**Solution: the strain along [001] under uniaxial stress needed for a given maximum zone-centre phonon frequency without LO shift of ZrSiO4 (I4_1/amd)**

Problem: find the strain along [001] under uniaxial stress for which the maximum zone-centre phonon frequency without LO shift of ZrSiO4 (I4_1/amd) is 1025.9 cm⁻¹, within 1.0 cm⁻¹. Method: calculations with r2SCAN, carried out in the unnamed plane-wave code. The available settings are -2.25, -1.5, -0.75 and 0 %, and no other values can be run.

The search begins with a run at -0.75 %, which gives 1019.0 cm⁻¹.

The first result falls short of the target. A second point is needed to see the direction, so we calculate at 0 % and get 1011.6 cm⁻¹.

From a straight line through the two latest points, the target should be near -1.45 %. At -1.5 %, the nearest possible setting, we get 1026.5 cm⁻¹.

With 1026.5 cm⁻¹ at -1.5 %, the target is met. In all, three runs were needed.